The question here is which of 13 crystals of two elements has a density of 1.457 g/cm³, within 0.300 g/cm³. We calculate the density one candidate at a time with WC in SIESTA. The table below gives the mean atomic mass of each candidate, which we know in advance.

| candidate | structure | mean atomic mass (u) |
|---|---|---|
| HfB | rock salt | 94.65 |
| ZrRu | CsCl type | 96.15 |
| TiAu | CsCl type | 122.42 |
| LuN | rock salt | 94.49 |
| NaGe2 | CdI2 type | 56.08 |
| ScAg2 | I4/mmm | 86.90 |
| AuPd | P4/mmm | 151.69 |
| Li3Ti | Cu3Au type | 17.17 |
| AlCu | P4/nmm | 45.26 |
| Ge9Sn | R3m | 77.24 |
| SrAg5 | P6/mmm | 104.50 |
| Cu3Sn | P6_3/mmc | 77.34 |
| GaIn2 | CdI2 type | 99.79 |

Among crystals of two elements, earlier results show that a higher mean atomic mass mostly comes with a higher density. This guides which candidate we try next. We begin with NaGe2. The calculation gives 3.920 g/cm³. Too high. AlCu, whose mean atomic mass is 45.26 u, is lower in mean atomic mass and gives 5.675 g/cm³. AlCu doesn't follow the rule of thumb, since its result lies further from the target. So there is more to it than the mean atomic mass. Because the last result was too high, Li3Ti, with a lower mean atomic mass of 17.17 u, was calculated next and gave 1.626 g/cm³. This is the one, so we stop the search here.